**The density of CaZr3Pb2O9 (Amm2) as a function of strain along [010] under uniaxial stress**

Calculations with PBEsol in Quantum ESPRESSO 7.5 serve to find the strain along [010] under uniaxial stress that brings the density of CaZr3Pb2O9 (Amm2) to 6.724 g/cm³, to within 0.004 g/cm³. Calculations are available only at -2, -1, 0, +1 and +2 %, so the answer must be chosen from these settings.

The search begins at −2 % with a value of 6.788 g/cm³. It is known that stretching a crystal usually lowers its density. The present value is too high, so the search moves to −1 % and obtains 6.768 g/cm³. A linear estimate from the last two results puts the target at about +1.2 %, so the run is made at +1 %, the closest setting available, and gives 6.725 g/cm³. With this result inside the tolerance, the search stops.